The aim is the biaxial strain in the (010) plane at which PdPtSi2 (P2_1/m) has a mean nearest-neighbour distance of 2.4378 Å (tolerance 0.0010 Å). Runs were done with r2SCAN in VASP 6.6.1. Only 0, +1.2, +2.4 and +3.6 % can be run, and nothing in between.

I began at +3.6 % and got 2.4516 Å. Current result: too high. Stretching a crystal usually moves its atoms apart, so the correction points one way, and +2.4 % is the next run. It gives 2.4462 Å.

A straight-line estimate through the last two runs gives about +0.5 %. Running the nearest setting, 0 %, yields 2.4271 Å. Fitting a line through the last two results puts the target near +1.3 %. I ran the nearest setting, +1.2 %: 2.4381 Å. That is within the tolerance of the target, so the search stops here after four runs.